Question: at which biaxial strain in the (10-10) plane does the mean nearest-neighbour distance of SiC (P6_3mc) reach 1.8718 Å, within 0.0008 Å? Calculations with r2SCAN in VASP answer it. Runs can be made only at -1, -0.5, 0, +0.5 and +1 %. Settings in between cannot be run.

First run: 0 %, giving 1.8839 Å.

Because stretching a crystal usually moves its atoms apart and the current value is too high, the next setting to try is -0.5 %. This yields 1.8781 Å.

Draw a straight line through the last two results. It meets the target at roughly -1.04 %. Next run: -1 %, giving 1.8722 Å.

This lies within the tolerance. The search ends.

For reference, all runs are shown below in order of execution.

\begin{tabular}{lr}
\hline
strain (\%) & mean nearest-neighbour distance (Å) \\
\hline
0 & 1.8839 \\
-0.5 & 1.8781 \\
-1 & 1.8722 \\
\hline
\end{tabular}